Goal: which of 11 crystals of space group R3m has an elastic constant C33 of 40.23 GPa, within 7.00 GPa? Elastic constant C33 calculated one candidate at a time, with MACE-MPA-0 in MACE.

Each candidate already has a calculated volume per atom. The values are below.

```
candidate	volume per atom (Å³)
CdZnS2	23.13
Sn4SeS7	24.33
CsScPBr	30.86
HfNbSiC	14.97
Cd2AgAuSb2	24.69
ZrTaSiN	14.66
MgZn4O5	12.38
ZnSnSeS	28.45
MgSnSeC	22.02
NaSbTeSe	29.56
HfTaVC2	12.56
```

We pick using a trend seen before in crystals of space group R3m. Those with a larger volume per atom mostly have a lower elastic constant C33. The trend is not assumed beyond crystals of space group R3m.

Began with Cd2AgAuSb2, which gives 72.65 GPa.

Too high. Next comes ZnSnSeS, whose volume per atom is larger at 28.45 Å³. Its result is 41.57 GPa.

This is the one. We stop here.